This section describes a search among 13 crystals of space group R3m for a longitudinal speed of sound of 5.6 km/s, allowing 0.2 km/s. Candidates are calculated one at a time with PET-OMat-S in UPET.

For each candidate, the volume per atom is already known from earlier calculations, and we list it below.

| candidate | volume per atom (Å³) |
|---|---|
| ZrNbMoC2 | 13.335 |
| V2CoNiSi2 | 13.397 |
| CdSiAs2 | 25.758 |
| Ti4Co7Si3Ge3 | 12.782 |
| GaInAs2 | 26.778 |
| GeSnTeSe | 28.486 |
| B12AsP | 9.037 |
| BeCd4Te4Se | 32.230 |
| Ta3WMo3 | 16.753 |
| Hf2Nb2RuN5 | 11.041 |
| Zn4CdSe3S2 | 23.404 |
| Li2Zn2AsP | 16.809 |
| InAuSb2 | 32.947 |

Earlier results for crystals of space group R3m show that those with a larger volume per atom mostly have a lower longitudinal speed of sound. We use this to guide the choice among the candidates. The search opens with B12AsP, which gives 11.4 km/s. To bring the value down, the next candidate is GeSnTeSe, with a larger volume per atom, namely 28.486 Å³. Its result is 3.0 km/s. A linear estimate based on the last two points places the target at a volume per atom of roughly 22.466 Å³. We therefore calculate Zn4CdSe3S2, whose volume per atom of 23.404 Å³ is closest, and obtain 4.4 km/s. From a straight line through the two latest results, the target should be near a volume per atom of 19.048 Å³. The nearest candidate left is Li2Zn2AsP, at 16.809 Å³, with a result of 5.5 km/s. This is close enough to the target of 5.6 km/s, so this is the crystal we set out to find.